To settle which pressure yields a density of 10.10 g/cm³ for TaMo5N6 (C2/m), within 0.01 g/cm³, a series of PBE calculations was run in SIESTA 5.4.2. Because runs can only be performed at 0, 2, 4 and 6 GPa, the question comes down to choosing among these settings.

To begin with, a run at 0 GPa gives 10.04 g/cm³. It is known that pressure raises the density. Since the value found so far is too low, the search shifts accordingly to 2 GPa, where the result is 10.10 g/cm³. This result is close enough to the target of 10.10 g/cm³, and the search stops.